The aim is to find the pressure at which TaNbO4 (Cmmm) has a volume per atom of 11.388 Å³, to within 0.040 Å³. Calculations use r2SCAN in VASP. The available runs cover 0, 5, 10 and 20 GPa and no other settings.

A first run at 0 GPa yields 11.792 Å³.

The current result is too high, and pressure lowers the volume per atom. The search accordingly continues with 10 GPa and obtains 11.384 Å³.

At 10 GPa the result, 11.384 Å³, is close enough to 11.388 Å³. That ends the search after two runs.

Exactly 11.388 Å³ would occur at about 9.90 GPa, interpolated between the runs.